### Band gap screening of crystals of space group C2 against a target value

The aim is to find which of 11 crystals of space group C2 has a band gap of 0.890 eV, to within 0.200 eV. The band gap is calculated for one candidate at a time with r2SCAN in the unnamed plane-wave code.

The formation energy of each candidate is known from earlier calculations and is listed below.

<table>
<tr><th>candidate</th><th>formation energy (eV/atom)</th></tr>
<tr><td>Zn2Sn2AsP3</td><td>-0.2692</td></tr>
<tr><td>Si2GeSnO8</td><td>-2.2894</td></tr>
<tr><td>YScN2</td><td>-2.0220</td></tr>
<tr><td>ScInGe2O7</td><td>-2.3021</td></tr>
<tr><td>NbNiSi2Ge2</td><td>0.0753</td></tr>
<tr><td>LuInSi2O7</td><td>-2.9948</td></tr>
<tr><td>K4MoCO6</td><td>-1.7742</td></tr>
<tr><td>In2Cu2Se3S</td><td>-0.5817</td></tr>
<tr><td>TiSi2GeO8</td><td>-2.7205</td></tr>
<tr><td>Ti3MoSi2C6</td><td>-0.0730</td></tr>
<tr><td>NaCuH2O2</td><td>-1.0207</td></tr>
</table>

For crystals of space group C2, previous results indicate that the band gap is mostly smaller where the formation energy is higher, and the search makes use of this. First to be calculated is NaCuH2O2, with a band gap of 2.266 eV. Since the result is above the target, Zn2Sn2AsP3 is chosen next for its higher formation energy of -0.2692 eV/atom. Its result is 0.994 eV. That matches the target of 0.890 eV to within tolerance, so this crystal is the one sought, found after two runs.